Candidates: 10 crystals that contain rhenium. Wanted: a Young's modulus of 114.6 GPa, tolerance 10.0 GPa. The Young's modulus is computed candidate by candidate with PBEsol in the unnamed code.

The formation energy of each candidate is known from earlier calculations. The table below lists them.

```
candidate	structure	formation energy (eV/atom)
Re2W3	R-3m	0.0829
ReW3	P4_2/mmc	0.1276
ReTeS	F-43m	-0.4327
Zr3TiRe8	P3m1	-0.3039
NaInRe2O8	I-4	-1.6531
Pt3Re	I4/mmm	-0.0652
AlRe2B2	Cmmm	-0.2406
La2ReO5	P4/n	-2.8681
Zr2Ta2ReW	C2/m	-0.2135
TaRe2	CdI2 type	-0.0425
```

Earlier results for crystals that contain rhenium show a trend. Those with a higher formation energy mostly have a higher Young's modulus. This guides the choice of the next candidate. The search starts with NaInRe2O8, which gives 15.2 GPa. The value is too low, so the search moves to a higher formation energy. ReTeS has -0.4327 eV/atom, and its result is 117.2 GPa. This is the crystal the search was for. The search ends.